This part searches for a value of the pressure that brings the basal-plane product of resistivity and mean free path of CuAu (P4/mmm) to 7.555 ×10⁻¹⁶ Ω m². Results within 0.010 ×10⁻¹⁶ Ω m² count as a match. The method is r2SCAN, and the program is the unnamed code. The set of possible settings is 0, 5, 10 and 20 GPa, and no others can be run.

The first run, at 0 GPa, gives 7.758 ×10⁻¹⁶ Ω m². A value above the target at the end of the range leaves only one direction open. The run with 5 GPa comes next and gives 7.677 ×10⁻¹⁶ Ω m². I drew a straight line through the last two results. It meets the target at about 12.5 GPa. The nearest setting is 10 GPa, which gives 7.621 ×10⁻¹⁶ Ω m². A linear estimate from the last two runs puts the target near 15.9 GPa. The closest setting I can use is 20 GPa. The result there is 7.560 ×10⁻¹⁶ Ω m². The result matches 7.555 ×10⁻¹⁶ Ω m² within the tolerance. So the search stops after four runs.

The next table summarizes the runs. Each row is one run, in the order it was made.

```
pressure (GPa)  basal-plane product of resistivity and mean free path (×10⁻¹⁶ Ω m²)
0                                                                             7.758
5                                                                             7.677
10                                                                            7.621
20                                                                            7.560
```